I looked for the biaxial strain in the (001) plane at which the mean nearest-neighbour distance of ZrTi3O8 (Pm) reaches 1.8495 Å, within 0.0005 Å, by calculating it with PET-OMAD-S in UPET. Only -2.4, -1.6, -0.8 and 0 % can be used as settings.

I started at 0 %, which gives 1.8553 Å. I found the value to be too high. As stretching a crystal usually moves its atoms apart, the next setting to try was −0.8 %, and it gave 1.8531 Å. A straight line through the last two runs reaches the target at about −2.11 %. The nearest available setting is −2.4 %, which gives 1.8456 Å. Drawing a straight line through the two most recent results puts the target at roughly −1.57 %. The nearest setting I can use is −1.6 %. It gives 1.8494 Å. This is within the tolerance of the target, so I stopped the search here.